Objective: find the strain along [100] under uniaxial stress at which the volume per atom of WMoC (Pnc2) reaches 12.73 Å³ within 0.01 Å³. Each run is a MACE-MPA-0 calculation in MACE. Runs are available only at the following settings: 0, +1, +2 and +3 %.

Run 1, at 0 %: 12.60 Å³.

The current result is too low. It is known that stretching a crystal usually gives it more volume. Accordingly, +2 % is chosen next. Result: 12.68 Å³.

Assuming a linear dependence between the last two runs gives +3.3 %. The closest setting available, +3 %, yields 12.73 Å³.

The search is terminated: the tolerance is satisfied after three runs.